# Setting the pressure to reach a chosen volume per atom in ZrN (rock salt)

For ZrN (rock salt), we search for the pressure that brings the volume per atom to 11.73 Å³. A result within 0.02 Å³ counts as a match. The method is PBEsol, and the program is VASP. Only the following settings are possible for the runs: 0, 2, 4, 6 and 8 GPa.

We start at 0 GPa. The result is 11.81 Å³. The value so far is too high. We know that pressure lowers the volume per atom. So the next run used 2 GPa. It gave 11.72 Å³.

So the target of 11.73 Å³ is met within the tolerance. It took two runs. Between the runs, interpolation gives about 1.78 GPa for exactly 11.73 Å³.